Calculations with PET-MAD-S 1.6, performed in UPET 0.3.1, are used to determine the biaxial strain in the (001) plane at which Ti3MoSi3Ge (Pmm2) attains a volume per atom of 15.01 Å³, within 0.04 Å³. No settings other than -2.4, -1.2, 0, +1.2 and +2.4 % are accessible to calculation.

The initial run is made at 0 % and gives 14.81 Å³.

At this stage the result was too low. It is known that stretching a crystal usually gives it more volume. Accordingly, the search moved to +1.2 %, where the calculated value was 15.00 Å³. This result lies within the tolerance, and the search ended.